Here is the search for a longitudinal speed of sound of 3.78 km/s, within 0.10 km/s, among 9 crystals that contain antimony. The longitudinal speed of sound was calculated for one candidate at a time, with PBEsol in VASP. Here are the volumes per atom of the candidates, as known from previous calculations:

```
candidate	volume per atom (Å³)
Ni7Sb (Fm-3m)	11.43
AlGa2Sb3 (I-4m2)	28.84
Ni3Sb (Cu3Au type)	12.47
B4SbAs3 (P-43m)	14.67
InB4Sb4P (I-4)	18.77
GaB3SbAs3 (Pmm2)	16.76
LaAuSb2 (P4/nmm)	25.28
Al2GaIn3Sb6 (P-4m2)	31.71
SrBiSbO6 (P312)	15.28
```

Earlier results for crystals that contain antimony show that those with a larger volume per atom mostly have a lower longitudinal speed of sound, and I used that to guide the choice.

The first candidate was LaAuSb2, with a longitudinal speed of sound of 3.56 km/s. Being below the target, this pointed towards a smaller volume per atom, so I took GaB3SbAs3 next, with a volume per atom of 16.76 Å³, and got 6.24 km/s. Too high, so I moved to a crystal with a larger volume per atom, namely InB4Sb4P (18.77 Å³), which gave 5.57 km/s. I've come to the end of the search without finding a match. Going by the results so far and the rule we've been searching by, the crystal we want should have a volume per atom between 18.77 Å³ and 25.28 Å³, but none of the candidates I haven't yet tried falls in that range. Over three runs in all, the nearest I got was LaAuSb2, at 3.56 km/s.